A search through films with (010) faces for a wanted ionisation energy

Which of 15 films with (010) faces has an ionisation energy of 7.05 eV, within 0.10 eV? To answer this, the ionisation energy was calculated one candidate at a time using PBEsol in GPAW. The mean nearest-neighbour distance of each candidate is already known from earlier calculations and is listed in the table below.

| candidate | crystal structure | film | mean nearest-neighbour distance (Å) |
|---|---|---|---|
| MgCoF4(010) | Cmmm | 6.6 Å | 1.954 |
| Au2S3(010) | Fdd2 | 3.5 Å | 2.193 |
| AlGa2As3(010) | Cm | 6.0 Å | 2.455 |
| TiSiO4(010) | Cmmm | 15.7 Å | 1.824 |
| SiGeO4(010) | Pmn2_1 | 8.7 Å | 1.798 |
| ZnCdSnO4(010) | – | 10 Å, Zn at the surface | 2.036 |
| Al6As5P(010) | Cm | 12.0 Å | 2.413 |
| Al2In3SbAs4(010) | Cm | 8.5 Å | 2.539 |
| ZrHfS4(010) | P2_1/c | 6.3 Å | 2.423 |
| HfTiS4(010) | Cmmm | 8.4 Å | 2.350 |
| LiAuTe4(010) | P2/c | 8.8 Å | 2.676 |
| TiO2(010) | P2_1/c | 4.9 Å | 1.807 |
| NaLiY2Se4(010) | C2/m | 6.1 Å | 2.734 |
| InAlN2(010) | Pna2_1 | 10.0 Å | 1.921 |
| In6SbAs5(010) | Cm | 13.1 Å | 2.636 |

For films with (010) faces, earlier results indicate that a larger mean nearest-neighbour distance usually goes together with a lower ionisation energy. This helped in deciding which candidate to try.

The first candidate is AlGa2As3(010), whose ionisation energy comes out as 5.10 eV.

As this is too low, a crystal with a smaller mean nearest-neighbour distance was needed, so MgCoF4(010) (mean nearest-neighbour distance of 1.954 Å) came next and gave 5.34 eV.

This is too low, so the next candidate should have a smaller mean nearest-neighbour distance: SiGeO4(010), with a mean nearest-neighbour distance of 1.798 Å, which gives 8.44 eV.

From a linear estimate based on the last two results, the target lies at a mean nearest-neighbour distance of about 1.868 Å. I therefore chose TiSiO4(010), the nearest remaining candidate with 1.824 Å, which gives 7.55 eV.

As this is too high, a crystal with a larger mean nearest-neighbour distance was needed, so InAlN2(010) (mean nearest-neighbour distance of 1.921 Å) came next and gave 5.60 eV.

Because none of the untried candidates has a mean nearest-neighbour distance between 1.824 Å and 1.921 Å, which is where the results and the search rule place the wanted crystal, we stopped after five runs. The closest value belonged to TiSiO4(010), namely 7.55 eV.